Which of 9 crystals that contain tantalum has a bulk modulus of 343 GPa, within 8 GPa? The bulk modulus is calculated with r2SCAN in GPAW, one candidate at a time. Earlier calculations already give the formation energy of each candidate. The table below lists them.

```json
[
  {"candidate": "TaC", "structure": "rock salt", "formation energy (eV/atom)": -0.73},
  {"candidate": "TaNbTe8", "structure": "P422", "formation energy (eV/atom)": -0.33},
  {"candidate": "TaIr3", "structure": "Cu3Au type", "formation energy (eV/atom)": -0.73},
  {"candidate": "TaB2", "structure": "P6/mmm", "formation energy (eV/atom)": -0.67},
  {"candidate": "TaP", "structure": "rock salt", "formation energy (eV/atom)": -0.49},
  {"candidate": "HfTaB2", "structure": "P4/mmm", "formation energy (eV/atom)": -0.60},
  {"candidate": "HfTaGe2", "structure": "P4/mmm", "formation energy (eV/atom)": -0.30},
  {"candidate": "TaC", "structure": "zinc blende", "formation energy (eV/atom)": -0.26},
  {"candidate": "TaNbSi2", "structure": "P4/mmm", "formation energy (eV/atom)": -0.15}
]
```

In earlier results for crystals that contain tantalum, those with a higher formation energy mostly had a lower bulk modulus. This rule shapes which candidate comes next.

The first calculation is for TaB2. It yields 311 GPa. That is too low, so the next candidate should have a lower formation energy. The choice is TaC (rock salt), whose formation energy is -0.73 eV/atom. It gives 335 GPa. That makes this crystal the answer. It took two runs to find it.